Finding the right biaxial strain in the (001) plane for a chosen density in Zr2Ti2NbN5 (C2/m)

The goal is a density of 7.113 g/cm³ for Zr2Ti2NbN5 (C2/m), give or take 0.010 g/cm³. The question is what biaxial strain in the (001) plane gets there. We use PBEsol calculations in Quantum ESPRESSO to find out. Runs were possible at a fixed set of settings only. These were -3, -2, -1 and 0 %.

We start at -3 %. The result is 7.212 g/cm³. The current value is too high. Here the physics helps, since stretching a crystal usually lowers its density. The next setting is therefore -2 %. It gives 7.120 g/cm³. That meets the target of 7.113 g/cm³, so the search is over.